Using r2SCAN in VASP 6.6.1, we search for the pressure that gives TaNb3As2N2 (Cm) a lattice parameter b of 3.1162 Å, within a tolerance of 0.0009 Å. Keep in mind that the runs are limited to 0, 1.5, 3 and 4.5 GPa.

The first run, at 0 GPa, gives 3.1218 Å. The current value is too high. From physics, pressure usually shortens the lattice parameters, so the search moves on to 3 GPa. The result is 3.1096 Å. Drawing a straight line through the last two results, we expect the target at about 1.4 GPa. At 1.5 GPa, the nearest setting we can use, the result is 3.1157 Å. That meets the target, so we stop after three runs.

The following table gathers the runs discussed above and keeps the order in which they were run.

```
pressure (GPa)   b (Å)
0               3.1218
3               3.1096
1.5             3.1157
```